The task is to find, among 14 crystals that contain selenium, a crystal with a band gap of 1.22 eV within 0.05 eV. We calculate one candidate after another with HSE06+D3(BJ), using VASP. The calculations use crystal structures that we relax beforehand with PBE+D3(BJ). For every candidate, the mean atomic mass is already known. The table shows these values.

```
candidate      structure  mean atomic mass (u)
GeSn3Se8            P2/m                    88
Bi2TeSeS             R3m                   131
GaIn3Se4              Pm                    91
GaSe              P6_3mc                    74
AlGaIn2Se2S2          Pm                    69
Al3GaIn4Se4S4         Pm                    66
In4Te2SeS             Pm                   103
GeSn3Se8           P-3m1                    88
Bi2SbAsTe3Se3         Pm                   123
Hg3SeS2               C2                   124
Sb2Se3              Pnma                    96
Rb4SrSe2F2        P4/mmm                    69
GaInSe2               Pm                    86
GaSe            P6_3/mmc                    74
```

To choose the next candidate, I rely on earlier results for crystals that contain selenium: those with a higher mean atomic mass mostly have a smaller band gap. The first candidate is GeSn3Se8 (P-3m1), and its band gap is 0.71 eV. The value falls short of the target. We therefore try AlGaIn2Se2S2, which has a lower mean atomic mass of 69 u, and obtain 1.84 eV. To bring the result down, we look for a crystal with a higher mean atomic mass. GaInSe2, at 86 u, gives 1.22 eV. This matches 1.22 eV within the tolerance, so the search ends here after three runs.